Searching crystals of three elements for a given minimum direct gap

The search covers 10 crystals of three elements. Goal: a minimum direct gap of 2.027 eV, within 0.200 eV. Each candidate is run separately with rSCAN in GPAW. All crystals were relaxed with r2SCAN first.

Each candidate comes with a known mean atomic mass, as follows:

| candidate | structure | mean atomic mass (u) |
|---|---|---|
| CdZnS2 | P3m1 | 60.48 |
| GaInSe2 | I222 | 85.62 |
| ZrSi3O8 | Fmm2 | 25.29 |
| KSnSb | P6_3mc | 93.19 |
| TaSbO5 | Cmcm | 54.67 |
| KBrO3 | R3m | 33.40 |
| Si3Ge4Sn | Cm | 61.69 |
| Sr3WO6 | R-3 | 54.27 |
| Pb2SeS | P3m1 | 131.36 |
| Cs3AuSe | P6_3/mmc | 134.93 |

Earlier results for crystals of three elements show that a higher mean atomic mass mostly goes with a smaller minimum direct gap. This guides the choice.

1. Si3Ge4Sn comes first, with a minimum direct gap of 0.216 eV.
2. To bring the value up, the next candidate has a lower mean atomic mass: ZrSi3O8 (25.29 u). It returns 5.425 eV.
3. The last two points suggest, on a straight line, a mean atomic mass of about 49.03 u. With 54.27 u, Sr3WO6 is the closest remaining choice, giving 3.642 eV.
4. Too high. A crystal with a higher mean atomic mass comes next: CdZnS2, at 60.48 u. It gives 1.752 eV.
5. Below target, so TaSbO5 is chosen for its lower mean atomic mass of 54.67 u. It yields 1.836 eV.

The search ends here, after five runs. This crystal is the one sought.